This section records a search among 12 films with (11-20) faces for one with an ionisation energy of 6.8 eV, with a tolerance of 0.1 eV. Candidates are calculated one after another with HSE06@PBE using GPAW. The structures used had previously been relaxed with LDA. Previous calculations give the band gap for each of the candidates. These values are set out in the table that follows.

| candidate | crystal structure | film | band gap (eV) |
|---|---|---|---|
| ZnSiN2(11-20) | R3m | 9.1 Å | 2.58 |
| Pb2SeS(11-20) | R3m | 4.2 Å | 2.21 |
| AlGa2P3(11-20) | P3m1 | 3.8 Å | 2.72 |
| K2ICl(11-20) | R-3m | 4.5 Å | 4.88 |
| GaP(11-20) | wurtzite | 7.6 Å | 2.44 |
| Al2AsP(11-20) | P3m1 | 9.8 Å | 2.37 |
| Li2NbBiO6(11-20) | R-3 | 10.3 Å | 2.53 |
| Ga3AsP2(11-20) | P3m1 | 5.8 Å | 0.84 |
| Ba2PCl(11-20) | R-3m | 4.6 Å | 1.88 |
| Zn4SeS3(11-20) | P3m1 | 5.7 Å | 3.84 |
| Al2CO(11-20) | P-6m2 | 3.4 Å | 3.17 |
| ZnCdSe2(11-20) | P3m1 | 8.1 Å | 2.76 |

Among films with (11-20) faces, a larger band gap has mostly gone with a higher ionisation energy in earlier results, and the choice of candidates is guided by this.

1. Beginning with ZnCdSe2(11-20), the result is 6.4 eV.
2. This is too low, so the next candidate has a larger band gap: Al2CO(11-20), with 3.17 eV. It gives 6.1 eV.
3. With Al2CO(11-20) the result moves the wrong way, so the band gap is only a rough guide. The search continues from here. Since the result falls short of the target, Zn4SeS3(11-20) is chosen next for its larger band gap of 3.84 eV. Its value is 6.8 eV.

This is the crystal sought, as its value is close enough to 6.8 eV.